### Identification of a crystal with a target Fermi velocity among crystals that contain silicon

Which of the 9 crystals that contain silicon has a Fermi velocity of 4.3 ×10⁵ m/s? A result within 0.3 ×10⁵ m/s is accepted, and the Fermi velocity is obtained for each candidate separately from PBE calculations in CP2K 2026.2. Prior to these calculations, each crystal structure was relaxed with rev-vdW-DF2. The mean atomic mass of each candidate is already known and is listed below.

```
candidate  structure  mean atomic mass (u)
SiSnPbC          R3m                  91.5
InCuSi          I4mm                  68.8
InAgSi          I4mm                  83.6
ZnSiN2         P-6m2                  30.4
NbSiSnC          R3m                  62.9
InAuSi          I4mm                 113.3
TaSiC2          Pmm2                  58.3
TiSiSnC          R3m                  51.7
InNiSi          I4mm                  67.2
```

Earlier results for crystals that contain silicon show a tendency for a higher mean atomic mass to go with a higher Fermi velocity, and this tendency guides the search.

1. A first calculation is made for SiSnPbC, giving 8.5 ×10⁵ m/s.
2. As the result is too high, TaSiC2 is taken next, its mean atomic mass of 58.3 u being lower. The calculation gives 3.7 ×10⁵ m/s.
3. If the last two results are joined by a straight line, the target corresponds to a mean atomic mass of roughly 62.4 u. Among those not yet calculated, NbSiSnC (62.9 u) is nearest, and the result is 4.5 ×10⁵ m/s.

This result is within the tolerance of the target, so the search among the crystals is complete.